The question is which of 10 crystals of space group F-43m that contain silicon has a formation energy of -0.6347 eV/atom, to within 0.1000 eV/atom. To answer it, we calculate the formation energy candidate by candidate, using r2SCAN in the unnamed plane-wave code.

Each candidate's mean nearest-neighbour distance is known from earlier calculations, as shown in this table:

| candidate | mean nearest-neighbour distance (Å) |
|---|---|
| Fe2PtSi | 2.545 |
| SiPb6O8 | 1.999 |
| TiSiO4 | 1.648 |
| SiGeO4 | 1.621 |
| Mg4HfSiO8 | 1.868 |
| Cd4SiSnO8 | 1.939 |
| SiGe6O8 | 1.820 |
| SnSiO4 | 1.657 |
| Fe2CoSi | 2.410 |
| Zn4SiSnO8 | 1.876 |

We can use a trend seen in earlier results for crystals of space group F-43m that contain silicon. Those with a larger mean nearest-neighbour distance mostly have a higher formation energy, which tells us where to look.

For Fe2PtSi, the first one we try, the formation energy is -0.3143 eV/atom. We are above the target, which points to a smaller mean nearest-neighbour distance. The next candidate is Fe2CoSi, with a mean nearest-neighbour distance of 2.410 Å, and it gives -0.3228 eV/atom. Too high. So we look for a smaller mean nearest-neighbour distance and choose SiPb6O8, at 1.999 Å. Its result is -1.6092 eV/atom. Here the search comes to an end without a hit. To see why, look at the range: based on what we have computed and the rule behind the search, the mean nearest-neighbour distance should sit between 1.999 Å and 2.410 Å. Every candidate still left lies outside it. Of the crystals we did compute, Fe2CoSi came closest, with -0.3228 eV/atom.